To find the strain along [001] under uniaxial stress at which Zr2HfTiO8 (P-42m) has a uniaxial stress of −3.9 GPa (within 0.4 GPa), I ran a series of SevenNet-l3i5 calculations with SevenNet 0.13.0. The calculations can only be done at -1.5, -0.75, +0.75 and +1.5 %, not at values in between.

The first run, at +0.75 %, gives 2.0 GPa. Because more stretching needs more tensile stress, a result that is too high points toward −0.75 %. Running that setting gives −2.1 GPa. Following a linear estimate based on the last two runs, the target lies near −1.41 %. The nearest available choice, −1.5 %, gives −4.2 GPa. That falls within the tolerance, so no further runs are needed.